Searching crystals of space group P2/m that contain palladium for a target Debye temperature

We look among 10 crystals of space group P2/m that contain palladium for a Debye temperature of 442.73 K, within 8.00 K. The Debye temperature is computed for a single candidate at a time, using MACE-MPA-0 in MACE. For each candidate, the mean nearest-neighbour distance comes from earlier calculations. They are listed here.

| candidate | mean nearest-neighbour distance (Å) |
|---|---|
| Co4Ni8PdPt | 2.4776 |
| MnFeNi3Pd3 | 2.6000 |
| FeNiPdPt | 2.6616 |
| MnFePd3Pt3 | 2.7570 |
| Ni7Pd | 2.4879 |
| Cu2PdPtO4 | 1.9836 |
| MnNiPdPt | 2.6781 |
| Pd5PtSn8 | 2.7522 |
| Co8PdRu | 2.4750 |
| Ni5Pd | 2.4915 |

Earlier results give a useful hint, at least for crystals of space group P2/m that contain palladium. The mean nearest-neighbour distances and Debye temperatures mostly move in opposite directions. So a candidate with a larger mean nearest-neighbour distance likely has a lower Debye temperature. Ni7Pd comes first. It gives 459.15 K. That is too high. So the next crystal should have a larger mean nearest-neighbour distance. We pick Ni5Pd, with 2.4915 Å. It gives 443.12 K. That is close enough to 442.73 K. The search among the crystals ends here.